The question is which of 15 crystals that contain tantalum has a basal-plane Drude plasma energy of 7.0 eV, within 0.2 eV. Candidates were calculated one after another with PBEsol using the unnamed code. The Fermi velocity of each candidate, as known from earlier calculations, is listed in the following table.

```
candidate  structure  mean Fermi velocity (×10⁵ m/s)
TaNb3         P4/mmm                           4.857
TaW3          P4/mmm                           7.723
Ta2Ru         I4/mmm                           3.912
ZrTaGe2         R-3m                           4.515
TaVGe           P3m1                           3.122
TaAlCoCu        P4mm                           3.647
TiTaMo2         P4mm                           4.527
TiTaAlRu        P4mm                           2.520
TiTaCu2        P-6m2                           2.712
TaMoCN        P4/mmm                           6.536
TaRe          P4/nmm                           3.907
TaWN2          P-6m2                           5.626
TiTaSi          P3m1                           3.176
TaAlCuAg        P4mm                           6.457
TaW2          I4/mmm                           8.326
```

Earlier results for crystals that contain tantalum show that those with a higher Fermi velocity mostly have a higher basal-plane Drude plasma energy. This relation was used to guide the choice of candidates.

1. The first candidate is TaW3, whose basal-plane Drude plasma energy was calculated as 7.3 eV.
2. A crystal with a lower Fermi velocity was needed after this high value, and TaMoCN, at 6.536 ×10⁵ m/s, was calculated, giving 9.2 eV.
3. For TaMoCN, the value departed from the target, showing that the Fermi velocity is not all that matters. The search went on. As the value exceeded the target, TaRe, whose Fermi velocity is lower at 3.907 ×10⁵ m/s, was calculated next and gave 5.5 eV.
4. The two most recent results, joined by a straight line, point to a Fermi velocity of roughly 4.973 ×10⁵ m/s. TaNb3, with 4.857 ×10⁵ m/s, is the nearest remaining candidate, and its calculation gave 8.7 eV.
5. Drawing a straight line through the last two results gives a Fermi velocity of about 4.352 ×10⁵ m/s. Calculation of ZrTaGe2, the nearest remaining candidate at 4.515 ×10⁵ m/s, yielded 4.2 eV.
6. A crystal with a higher Fermi velocity was needed after this low value, and TiTaMo2, at 4.527 ×10⁵ m/s, was calculated, giving 6.9 eV.

Since the result corresponds to the target of 7.0 eV, this crystal was taken as the one sought.